Among 10 crystals that contain oxygen, which one reaches a mean nearest-neighbour distance of 2.18 Å, to within 0.01 Å? Candidates are calculated one by one with r2SCAN in VASP. For all candidates the mean atomic mass is known in advance:

```
candidate   structure  mean atomic mass (u)
MnO2           P4_2nm                    29
Mg2ZnO3         P-6m2                    27
Nb4TlO5F       P4/mmm                    61
LaSc3Bi2O9         Cm                    56
Sc4Cu3AgO8       R-3m                    38
NbRuO4         Pmn2_1                    43
Sc4ZrHfO10       Amm2                    38
CaRhO3           Cmcm                    38
Y3MnO6          P-62m                    42
KSrZrNbO6    P4_2/mmc                    41
```

For crystals that contain oxygen, those whose mean atomic mass is higher have mostly had a mean nearest-neighbour distance that is larger as well, according to earlier results. That guides which candidate comes next.

First candidate: NbRuO4, with a mean nearest-neighbour distance of 1.93 Å. The result is below the target. I turn to a crystal with a higher mean atomic mass, Nb4TlO5F (61 u), which gives 2.18 Å. So this is the crystal that fits the target of 2.18 Å. The search ends after two runs.